Here I look among 16 crystals of three elements for one with a minimum direct gap of 2.28 eV within 0.10 eV, calculating each candidate in turn with PBEsol in CP2K 2026.2.

I start from the volumes per atom found in earlier calculations, listed here for each candidate.

| candidate | volume per atom (Å³) |
|---|---|
| Hf2SN2 (P6_3/mmc) | 13.81 |
| Cs2SeBr6 (Fm-3m) | 34.49 |
| SrMgF4 (P4/mmm) | 13.08 |
| Mg3PCl3 (Pm-3m) | 20.07 |
| La5ScO9 (P3m1) | 15.41 |
| NbAlO4 (C2/m) | 11.88 |
| LuScSe3 (R-3c) | 26.36 |
| InPO4 (I4_1/amd) | 11.30 |
| Rb2PdC2 (P-3m1) | 26.34 |
| HfSiO4 (P-4m2) | 9.89 |
| CaWO4 (I4_1/a) | 12.92 |
| CdGeP2 (I-42d) | 22.66 |
| CaMoO4 (I4_1/a) | 12.96 |
| Al4Sb3As (P-43m) | 28.26 |
| Al5GaSb6 (P3m1) | 30.04 |
| CaPbS2 (R-3m) | 24.71 |

Earlier results for crystals of three elements show that those with a larger volume per atom mostly have a smaller minimum direct gap. I use this to choose the next candidate.

I start with NbAlO4, whose minimum direct gap comes out as 3.76 eV. The value is too high, so the next candidate is Mg3PCl3, with a larger volume per atom of 20.07 Å³. It yields 2.25 eV. This crystal is the answer, and I need no further candidates.